The question here is which of 9 crystals of space group R3m reaches an effective electron mass of 0.08 mₑ, give or take 0.02 mₑ. We calculated the effective electron mass one candidate at a time, using PBE in VASP. Before these calculations, the crystal structures had been relaxed with PBEsol.

We start from the band gaps of the candidates, which were calculated before:

| candidate | band gap (eV) |
|---|---|
| MgCd4Te2Se3 | 0.41 |
| AlB4N5 | 2.69 |
| Zn2Cd3Se2S3 | 1.18 |
| Sc2Cd3O6 | 1.03 |
| Cs2SiI3Cl3 | 1.10 |
| ScAlN2 | 3.03 |
| GaAlN2 | 2.69 |
| YSc2In2N5 | 0.74 |
| CaZn3O4 | 1.08 |

Among crystals of space group R3m, earlier results show that a larger effective electron mass is mostly found where the band gap is larger. This guided our choice. The first candidate is CaZn3O4, and its effective electron mass comes out as 0.22 mₑ. This is too high, so next we tried a crystal with a smaller band gap: YSc2In2N5, whose band gap is 0.74 eV. It gives 0.37 mₑ. With YSc2In2N5 the value moved the wrong way, even though the rule of thumb said otherwise. The band gap alone does not settle it, so we went on. With the result too high, MgCd4Te2Se3 is chosen for its smaller band gap of 0.41 eV. It returns 0.08 mₑ. This matches 0.08 mₑ within the tolerance, so the search is over.